Among 9 crystals of three elements, I searched for a net spin moment per atom of 1.003 μB within 0.030 μB, running PBE in VASP for one candidate at a time. For reference, here is the density of states near the Fermi level of every candidate, taken from earlier calculations:

| candidate | DOS within 0.2 eV of the Fermi level (states/eV per atom) |
|---|---|
| TiCrSe3 (R3c) | 0.6 |
| Co2Pt3Rh (P4/mmm) | 1.4 |
| TaVTe8 (P422) | 0.3 |
| Co2NiIr (Pmmm) | 1.6 |
| Co3Ni4Ag (P2/m) | 1.3 |
| Co3RuN (C2) | 1.3 |
| CoRuSi2 (P2_1) | 0.4 |
| CrRuN2 (P3m1) | 0.4 |
| VCrO4 (Cmmm) | 0.4 |

The choice is guided by earlier results for crystals of three elements, where a higher density of states near the Fermi level mostly came with a larger net spin moment per atom. The first run, for TaVTe8, gives 0.051 μB. The result is too low. Co2NiIr, whose density of states near the Fermi level is 1.6 states/eV per atom and so higher, gives 1.018 μB. That is close enough to 1.003 μB to be within the tolerance, so this crystal is the one sought.